# A search among crystals that contain nitrogen for a given density

Which of 12 crystals that contain nitrogen has a density of 13.91 g/cm³, to within 0.40 g/cm³? To answer this, candidates are calculated one after another with SevenNet-0, using SevenNet.

For all candidates the mean atomic mass is available in advance. The values are as follows.

| candidate | mean atomic mass (u) |
|---|---|
| HfWN2 (P-6) | 97.6 |
| Sc2InBN4 (Cm) | 33.9 |
| Hf3CN2 (C2/m) | 95.9 |
| WN (wurtzite) | 98.9 |
| Hf2Nb2CrN5 (R3m) | 66.5 |
| Hf2Ti2NbN5 (R3m) | 61.6 |
| CrW2MoN4 (P3m1) | 71.5 |
| YAl2N3 (Immm) | 30.8 |
| Ca2WN2 (C2/m) | 58.4 |
| Ta2VCN2 (P3m1) | 75.5 |
| AlIn4N5 (I4/mmm) | 55.6 |
| Nb6CN2 (P312) | 66.4 |

The choice among the candidates draws on earlier results for crystals that contain nitrogen, in which those with a higher mean atomic mass mostly also have a higher density. The first candidate is Ta2VCN2, whose density comes out as 11.77 g/cm³. The last result is too low, so a crystal with a higher mean atomic mass was taken next: Hf3CN2, with a mean atomic mass of 95.9 u. It gave 13.32 g/cm³. As the value is too low, the search moved to a higher mean atomic mass, taking WN (98.9 u). The outcome was 13.75 g/cm³. This crystal meets the requirement, and the search is accordingly closed.